### Dependence of the density of LiYO2 (P2_1/c) on biaxial strain in the (001) plane

The question was at which biaxial strain in the (001) plane the density of LiYO2 (P2_1/c) comes to 3.963 g/cm³, within 0.010 g/cm³. We answered it with PBE calculations in Quantum ESPRESSO. The accessible settings are restricted to -2.4, -1.2, 0, +1.2 and +2.4 %.

The first run, at -1.2 %, gave 4.077 g/cm³. So far the result is too high. It is known that stretching a crystal usually lowers its density. The search therefore moves to 0 %. There the value is 4.023 g/cm³. A straight line through the last two runs reaches the target at about +1.3 %. The nearest available setting is +1.2 %, which gave 3.969 g/cm³. This lies within the tolerance of the target value. No further runs are needed.